We searched for the strain along [110] under uniaxial stress at which AgCl (rock salt) had a transverse strain of -0.676 %, allowing a deviation of 0.070 %. All runs used MACE-MPA-0+D3(BJ) in MACE. We could only run calculations at -1.5, -0.75, +0.75 and +1.5 %, so we limited the search to these settings.

As a starting point we chose +0.75 %. The result was -0.336 %. We were too high at this stage. Since a crystal that is stretched in one direction usually shrinks across it, we moved to +1.5 %, on the side that should correct this. That run gave -0.674 %. This met the target of -0.676 % within the tolerance, so we stopped.